At which pressure does the mean nearest-neighbour distance of HgF2 (fluorite) reach 2.387 Å, within 0.002 Å? We answer this with r2SCAN calculations in VASP 6.6.1. The workflow accepts only 0, 1.5, 3 and 6 GPa as settings, so the answer has to come from this list.

We start at 0 GPa and get 2.409 Å.
The current value is too high. Physics tells us that pressure usually brings the atoms closer together. On that basis we pick 1.5 GPa next and get 2.398 Å.
Fitting a straight line to the last two runs puts the target near 3.0 GPa. We take 3 GPa, the closest setting, which yields 2.387 Å.
With this result inside the tolerance, the search is complete.